## Which of the films that contain sodium has the ionisation energy we are after?

We are looking for a crystal with an ionisation energy of 4.8 eV, within 0.1 eV, among 10 films that contain sodium. The ionisation energy of each candidate is calculated with PBE in GPAW 26.7.0, one by one. The structures themselves were not relaxed in these calculations. That step had been done earlier with PBEsol. From previous calculations, the candidates have these values of band gap:

```
candidate        crystal structure                   film  band gap (eV)
NaCl(110)                rock salt                  9.9 Å            4.3
NaPF6(001)                   Fm-3m                 11.7 Å            6.9
Na3PS4(001)                  I-43m                 17.3 Å            2.4
NaBiSeS(11-20)                 R3m                  4.1 Å            2.1
NaBiSe2(11-20)                 R3m                  7.4 Å            1.5
NaSi2(001)                  P4_132                  6.4 Å            0.2
Na3Bi(0001)               P6_3/mmc                  4.8 Å            0.2
Na2YBiS4(11-20)                  –  8 Å, Y at the surface            2.7
NaZnF3(001)                   Pnma                 10.8 Å            3.8
KNaSe(110)            half-Heusler                 12.9 Å            1.9
```

For films that contain sodium, earlier results show that band gap and ionisation energy tend to rise together: a larger band gap mostly means a higher ionisation energy. We use this to pick the next candidate.

The first candidate is Na3PS4(001), with an ionisation energy of 5.7 eV. The value lies above the target. A crystal with a smaller band gap should help, so KNaSe(110) (1.9 eV) is next, giving 4.0 eV. The last two results, joined by a straight line, reach the target at a band gap of about 2.1 eV. Among the remaining crystals, NaBiSeS(11-20) is nearest with 2.1 eV, giving 4.8 eV. So this is the crystal we set out to find, and it took three runs to get there.